This section determines the pressure for which SrMg (CsCl type) has a volume per atom of 34.4 Å³, with a tolerance of 1.0 Å³. The calculations were done with the unnamed plane-wave code at the r2SCAN level. Calculations are available only at the following settings: -2, -1, 0, 1.8, 4.2, 9, 18, 30 and 45 GPa.

Run 1 at 0 GPa gives 37.0 Å³.

The last value is too high. Because pressure lowers the volume per atom, the search moves to 4.2 GPa. The result there is 31.7 Å³.

A straight line through the last two points meets the target at about 2.1 GPa, so the next run is at 1.8 GPa, the nearest available setting. It gives 34.2 Å³.

The deviation from the target is within the tolerance, which ends the search.